The task: among 11 crystals of space group Imm2, find one whose volume per atom is 12.35 Å³, within 0.80 Å³. We run PBEsol in Quantum ESPRESSO 7.5 for one crystal at a time. Here is the mean atomic mass of each candidate. These values are already known.

\begin{tabular}{lr}
\hline
candidate & mean atomic mass (u) \\
\hline
Ti2SiGeO8 & 27 \\
GaIn4Sb3As2 & 104 \\
Zr2SiGeO8 & 34 \\
GaIn4As2P3 & 77 \\
TiMo3CN & 60 \\
Mg2Hg3Te5 & 129 \\
BaHfAl2O6 & 47 \\
CsRbO2 & 63 \\
TaNbSb2 & 129 \\
ZnCd2Te2Se & 104 \\
Hf2SiGeO8 & 49 \\
\hline
\end{tabular}

To choose, we use what earlier results show for crystals of space group Imm2. Those with a higher mean atomic mass mostly have a larger volume per atom as well. We start with Ti2SiGeO8. The result is 9.50 Å³. This is too low, so we go to a crystal with a higher mean atomic mass. That is Zr2SiGeO8, with 34 u. Its result is 10.70 Å³. Using a straight line through the last two results, we aim for a mean atomic mass near 44 u. The best match left is BaHfAl2O6, at 47 u. It gives 10.89 Å³. Too low. The next candidate should have a higher mean atomic mass. We choose Hf2SiGeO8, whose mean atomic mass is 49 u, and get 10.60 Å³. For Hf2SiGeO8, the value went the wrong way. The rule of thumb did not hold here. The mean atomic mass is only part of the story, so we continue. We are below the target. So we look for a higher mean atomic mass. TiMo3CN, at 60 u, gives 11.97 Å³. This is the crystal we were looking for.